Among 11 crystals of space group R3m, the search is for a crystal with a mean nearest-neighbour distance of 2.90 Å, within 0.04 Å, and the candidates are taken one by one and calculated with LDA using SIESTA 5.4.2. The table below lists the candidates together with their mean atomic mass, which is already known.

```
candidate     mean atomic mass (u)
InBiTe3                     141.32
Sb2TeS2                      87.05
SnBiSbTe4                   137.12
NbSi4Ge4C                    50.78
ZrHfCN                       73.93
Ge2Sb4Te5Se3                107.66
InAgSe2                      95.16
BiSbTe3                     142.71
NbS2                         52.34
Ti2Si3Sn2C3                  45.34
Hf2Si3C5                     50.13
```

The choice of candidates is guided by earlier results for crystals of space group R3m, in which the mean nearest-neighbour distance is mostly larger where the mean atomic mass is higher.

The first crystal calculated is InBiTe3, which gives 3.00 Å.

Because the value exceeds the target, SnBiSbTe4 is tried next, since its mean atomic mass of 137.12 u is lower. It returns 3.07 Å.

The outcome for SnBiSbTe4 goes against the rule of thumb, since it lies further from the target, and so the mean atomic mass cannot be all that matters. The search carries on. Because the value exceeds the target, Ge2Sb4Te5Se3 is tried next, since its mean atomic mass of 107.66 u is lower. It returns 2.90 Å.

The search concludes with Ge2Sb4Te5Se3, which reaches 2.90 Å and so meets the target of 2.90 Å after three runs.